Using r2SCAN in VASP 6.6.1, I searched for the biaxial strain in the (001) plane at which the calculated in-plane stress of TaWMo2 (P2/m) equals 4.3 GPa to within 0.9 GPa. Calculations can be carried out only at the following settings: -2, -1, +1 and +2 %.

The initial calculation at -2 % resulted in -9.1 GPa. It is known that more stretching needs more tensile stress. As my value so far was too low, I moved to -1 %, where the calculation gave -4.5 GPa. A straight line through the last two runs reaches the target at about +0.9 %. The nearest available setting is +1 %, which gave 4.2 GPa. With this value inside the tolerance, I stopped the search after three runs in total.